The question is which biaxial strain in the (0001) plane gives ZrSiC2 (P3m1) a volume per atom of 13.46 Å³, within 0.03 Å³. It was answered by calculations with PBEsol in VASP 6.6.1. Bear in mind that we can only look at -1.6, -0.8, 0, +0.8 and +1.6 %, since those are the settings for which runs can be done here.

Starting from +0.8 %, the first result is 13.30 Å³. The value so far is too low. Since stretching a crystal usually gives it more volume, the next setting to try is +1.6 %, which gives 13.45 Å³. That meets the target within the tolerance, which ends the search after two runs.